Value of the biaxial strain in the (001) plane for a chosen in-plane stress in GeSnO3 (C2/m)

At which biaxial strain in the (001) plane does the in-plane stress of GeSnO3 (C2/m) reach -2.092 GPa, within 0.200 GPa? vdW-DF-cx calculations in SIESTA 5.4.2 answer this. Calculations are available only at the following settings: -1.5, -0.75, +0.75 and +1.5 %.

The run at +1.5 % comes first and gives 2.064 GPa.

The result is too high, and because more stretching needs more tensile stress, the next setting is -0.75 %. It yields -1.114 GPa.

A straight line through the last two runs reaches the target at about -1.44 %. The nearest available setting, -1.5 %, gives -2.132 GPa.

The result meets the target of -2.092 GPa within the tolerance, so no further run is needed. The search took three runs.